## Which pressure gives Ru (hcp) the wanted lattice parameter c

This exercise finds the pressure giving Ru (hcp) a lattice parameter c of 4.324 Å, within 0.003 Å. All runs are GFN1-xTB calculations in tblite. The calculations can be set up for the following settings and no others: 0, 3, 6 and 9 GPa.

We start at 0 GPa and obtain 4.351 Å.

So far the result is too high. We know that pressure usually shortens the lattice parameters. This points to 3 GPa as the next setting, which gives 4.334 Å.

Fitting a straight line to the last two results puts the target near 4.8 GPa. The run at 6 GPa, the nearest setting, gives 4.317 Å.

Between the neighbouring settings 3 GPa and 6 GPa the result passes the target of 4.324 Å, yet neither falls within the tolerance. The closer one is 6 GPa, at 4.317 Å. By linear interpolation the target would be reached at about 4.8 GPa.